For MgZn3O4 (P3m1), the question is which pressure gives a volume per atom of 11.005 Å³ within 0.040 Å³. Each run is a PBEsol calculation in VASP. Calculations are available only at 0, 3, 6, 9 and 12 GPa.

First run: 0 GPa, giving 11.862 Å³. The last result is too high. As pressure lowers the volume per atom, the next candidate is 6 GPa, whose run gives 11.401 Å³. The last two results, joined by a straight line, point to about 11.2 GPa. At 12 GPa, the nearest setting, the result is 11.020 Å³. The result meets the target of 11.005 Å³ within the tolerance. The search is complete.